**Candidates among crystals of three elements for a chosen formation energy**

This entry records a search among 15 crystals of three elements for one with a formation energy of -1.5636 eV/atom, within 0.0700 eV/atom. Candidates are calculated one after another with MACE-MPA-0, using MACE 0.3.16.

The mean nearest-neighbour distance of each candidate, known from earlier calculations, is listed below.

| candidate | structure | mean nearest-neighbour distance (Å) |
|---|---|---|
| Na6CO | P-6m2 | 2.608 |
| Co8RhRu | P3m1 | 2.496 |
| TiAl2W | Cmmm | 2.716 |
| TaNb3N4 | Pm-3m | 2.227 |
| Fe12PdPt3 | I4/mmm | 2.634 |
| Ba3GeO5 | I4/mcm | 2.213 |
| Ti3Co7Mo3 | R3m | 2.471 |
| Al2CoPt | P4/mmm | 2.590 |
| Cu3Ag3Pt | Cmcm | 2.667 |
| TaWSb2 | P-6m2 | 2.756 |
| Sc5InN6 | Cmmm | 2.237 |
| BaTeO4 | F-43m | 2.088 |
| Ga4SbAs3 | P-43m | 2.524 |
| Fe6CoPd5 | P4/mmm | 2.647 |
| TaW2Mo3 | Cmm2 | 2.731 |

Among crystals of three elements, a larger mean nearest-neighbour distance has mostly gone with a higher formation energy in earlier results. The search uses this to pick the next candidate.

Cu3Ag3Pt is tried first and gives -0.0216 eV/atom. The value is above the target. The next candidate has a smaller mean nearest-neighbour distance: TaNb3N4, at 2.227 Å, which gives -0.9194 eV/atom. Since this lies above the target, the next candidate is BaTeO4, with a smaller mean nearest-neighbour distance of 2.088 Å. It gives -1.5290 eV/atom. This is the crystal being sought, so the search ends here.